This section follows a search through 8 crystals with the zinc-blende structure that contain carbon for an elastic constant C11 of 282.5 GPa, with a tolerance of 3.0 GPa, where each candidate was calculated in turn with PET-OMat-S in UPET 0.3.1.

For each candidate, the mean nearest-neighbour distance is already known from previous calculations and is shown below.

| candidate | mean nearest-neighbour distance (Å) |
|---|---|
| NbC | 2.11 |
| WC | 2.04 |
| SnC | 2.20 |
| TiC | 2.05 |
| HfC | 2.18 |
| SiC | 1.89 |
| TaC | 2.09 |
| ZrC | 2.21 |

For crystals with the zinc-blende structure that contain carbon, previous results indicate that the elastic constant C11 is mostly lower when the mean nearest-neighbour distance is larger, and the search made use of this.

1. The first candidate is NbC, whose elastic constant C11 comes out as 248.1 GPa.
2. Being too low, the result leads to TiC, a candidate with a smaller mean nearest-neighbour distance of 2.05 Å. Its calculation gives 204.5 GPa.
3. The value for TiC runs counter to the rule of thumb and moves away from the target, so the mean nearest-neighbour distance alone does not settle the matter, and the search continues. To raise the value, the search moves to a smaller mean nearest-neighbour distance and takes SiC (1.89 Å), which gives 384.2 GPa.
4. Since the result lies above the target, the next candidate has a larger mean nearest-neighbour distance. It is WC, at 2.04 Å, and it gives 280.4 GPa.

This is the crystal the search was looking for, so no further candidates were examined.